### Finding the biaxial strain in the (001) plane that gives GaInSb2 (P-4m2) a target strain normal to the plane

For GaInSb2 (P-4m2) we ask which biaxial strain in the (001) plane gives a strain normal to the plane of -0.56 % within 0.10 %. The answer comes from a series of LDA calculations carried out in GPAW 26.7.0. Only -1, -0.5, +0.5 and +1 % can be chosen as settings for a run.

At -1 %, the starting point, the result is 1.03 %. The current value is too high, and since a crystal that is stretched in a plane usually gets thinner across it, we choose +0.5 % for the next run. It yields -0.52 %. This matches the target of -0.56 % within the tolerance, so the search stops after two runs.